Among 10 crystals of space group P4/mmm that contain molybdenum, one with a maximum zone-centre phonon frequency without LO shift of 377 cm⁻¹ is wanted. Results within 20 cm⁻¹ count as a match. The maximum zone-centre phonon frequency without LO shift comes from PBE calculations in the unnamed code, done for one candidate after another.

Earlier calculations give the volume per atom for every candidate. We collect them in the following table.

```json
[
  {"candidate": "Al2Mo", "volume per atom (Å³)": 19.2},
  {"candidate": "LaCuMo2O6", "volume per atom (Å³)": 12.4},
  {"candidate": "Li2TiMoO6", "volume per atom (Å³)": 11.5},
  {"candidate": "CoMoSi2", "volume per atom (Å³)": 12.6},
  {"candidate": "TiAu2MoO6", "volume per atom (Å³)": 12.1},
  {"candidate": "TiAg2MoO6", "volume per atom (Å³)": 12.0},
  {"candidate": "CoMoSi4", "volume per atom (Å³)": 14.2},
  {"candidate": "TaMoC2", "volume per atom (Å³)": 10.8},
  {"candidate": "Na2TiMoO6", "volume per atom (Å³)": 11.7},
  {"candidate": "NiMo", "volume per atom (Å³)": 13.4}
]
```

Earlier results for crystals of space group P4/mmm that contain molybdenum show a trend. Those with a larger volume per atom mostly have a lower maximum zone-centre phonon frequency without LO shift. We use this to guide the choice. The search begins with CoMoSi4. Its maximum zone-centre phonon frequency without LO shift is 420 cm⁻¹. This is too high. The next choice is Al2Mo, which has a larger volume per atom of 19.2 Å³. Its result is 370 cm⁻¹. The target of 377 cm⁻¹ is met within the tolerance. The search over crystals took two runs.